For GaAlN2 (P-4m2), the question was at which thickness of a film with (100) faces its mean nearest-neighbour distance would equal 1.8805 Å, within 0.0020 Å. It was answered with PBEsol calculations run in the unnamed plane-wave code. The calculations could be set up only at the following settings: 4.7, 7.9, 11 and 14.1 Å.

The search began at 7.9 Å, which gave 1.8705 Å. Since the result was too low and a single run did not show the direction, 11 Å was tried next. The value there was 1.8802 Å. This met the target within the tolerance. In all, two runs were made.